Strain along [100] under uniaxial stress required for a target minimum direct gap in AlGa6InN8 (Cm)

Question: at which strain along [100] under uniaxial stress does the minimum direct gap of AlGa6InN8 (Cm) reach 2.624 eV, within 0.020 eV? The answer is obtained from HSE06@PBE calculations in GPAW 26.7.0. The calculations used structures previously relaxed with PBEsol. Calculations are available only at -3, -1.5, 0, +1.5 and +3 %.

An initial calculation at 0 % gives 2.744 eV. Too high, and with a single point the direction is undetermined. A second run at +1.5 % yields 2.627 eV. This is within the tolerance of the target, and the search ends.